We search for the strain along [001] under uniaxial stress that brings the transverse strain of PbTiO3 (P4mm) to −0.29 %, within 0.03 %, using PBE calculations in VASP. Runs can be made at -1.6, -0.8, +0.8 and +1.6 % and at no other settings.

At −0.8 %, the first run yields 0.15 %. As the value is too high and a crystal that is stretched in one direction usually shrinks across it, the next run uses +1.6 %. The result is −0.29 %. This satisfies the target within tolerance, and the search ends.